Crystals that contain lanthanum screened for a target band gap

Out of 10 crystals that contain lanthanum, one with a band gap of 4.64 eV is wanted, within 0.20 eV. The band gap of each candidate is calculated separately, with r2SCAN in the unnamed code.

The table below lists the mean atomic mass of each candidate, which is already known.

| candidate | mean atomic mass (u) |
|---|---|
| LaRhSi3 (I4mm) | 65.22 |
| LaNbO4 (I4_1/a) | 49.30 |
| LaTiO2N (P1) | 46.56 |
| LaF3 (P6_3/mmc) | 48.98 |
| LaRh3B2 (P6/mmm) | 78.21 |
| LaRu2P2 (I4/mmm) | 80.60 |
| KLaMgWO6 (F-43m) | 48.21 |
| LaBeAsO (P4/nmm) | 59.71 |
| LaNi2Ge2 (I4/mmm) | 80.31 |
| LaScO3 (Pnma) | 46.37 |

Since earlier results for crystals that contain lanthanum mostly pair a higher mean atomic mass with a smaller band gap, the mean atomic mass of each candidate serves as a guide to its band gap.

The search begins with LaTiO2N. Its band gap is 0.69 eV.

Since the value is too low, the next choice is LaScO3, with a lower mean atomic mass of 46.37 u. The result is 4.50 eV.

This crystal meets the requirement, and the search ends here.